A search among films that contain antimony for a crystal with a given ionisation energy

Among 15 films that contain antimony, we seek one whose ionisation energy equals 5.9 eV within 0.1 eV. The ionisation energy is computed with HSE06@PBE in GPAW 26.7.0, for a single candidate per run. The crystal structures had been relaxed with PBE before these calculations. We begin from values obtained in earlier calculations. The band gap of each candidate is shown below.

| candidate | crystal structure | film | band gap (eV) |
|---|---|---|---|
| SrLiSbS3(001) | P2_1/c | 12.1 Å | 2.547 |
| InAlSb2(11-20) | R3m | 11.4 Å | 1.106 |
| Al2Ga2BiSbP2(11-20) | – | 8 Å, Bi at the surface | 1.601 |
| AlGa2SbAs2(010) | Imm2 | 18.8 Å | 1.111 |
| KSbS2(001) | C2/c | 8.9 Å | 2.169 |
| PbSbAsO6(11-20) | P312 | 7.8 Å | 3.973 |
| GaAlSb2(010) | Cm | 8.8 Å | 1.258 |
| PbSb2O6(11-20) | P-31m | 5.4 Å | 3.943 |
| BiSb(11-20) | R3m | 9.0 Å | 0.278 |
| Ba2AgSb(110) | Heusler | 11.8 Å | 0.611 |
| Ge15Sb2N18(0001) | – | 8 Å, Sb at the surface | 1.363 |
| Ga3SbAsP(100) | Imm2 | 8.2 Å | 1.251 |
| Al4SbAsP2(010) | Cm | 4.1 Å | 2.660 |
| Ga3Sb2As(110) | – | 13 Å, As at the surface | 0.806 |
| AlGaSbP(11-20) | R3m | 8.3 Å | 1.504 |

Among films that contain antimony, a larger band gap mostly goes with a higher ionisation energy, as earlier results show. We use this to choose which candidate to calculate.

We begin with InAlSb2(11-20). Result: 5.0 eV. That is too low, so a crystal with a larger band gap is next: Al2Ga2BiSbP2(11-20), with a band gap of 1.601 eV. It gives 5.1 eV. The value falls short of the target. A candidate with a larger band gap is KSbS2(001) (2.169 eV), and its result is 5.1 eV. We are below the target and go to a larger band gap: the calculation for Al4SbAsP2(010), with a band gap of 2.660 eV, yields 6.1 eV. Linear estimate from the last two points: a band gap of about 2.562 eV. The closest remaining candidate is SrLiSbS3(001), at 2.547 eV, and it yields 5.5 eV. At this point the protocol stops. The rule we followed, together with the results collected so far, places the band gap of the wanted crystal between 2.547 eV and 2.660 eV. No candidate that remains untried has a band gap in that interval. The nearest value we obtained was 6.1 eV, for Al4SbAsP2(010).